## Biaxial strain in the (100) plane as a handle on the density of AlGa5In2N8 (Cm)

The question is at which biaxial strain in the (100) plane the density of AlGa5In2N8 (Cm) reaches 5.905 g/cm³, within 0.020 g/cm³. I answered it with PET-OMat-S+D3(BJ) calculations in UPET 0.3.1. For reference, the setup only allows runs at 0, +1.5, +3 and +4.5 %.

First run: 0 %, giving 6.035 g/cm³. The current value is too high, and stretching a crystal usually lowers its density. That makes +3 % the sensible next step. It gave 5.780 g/cm³. A straight line through the last two runs hits the target at about +1.5 %. The nearest setting available is +1.5 %, which gives 5.904 g/cm³. That sits within the tolerance of the target, so no further runs are needed. Total: three runs.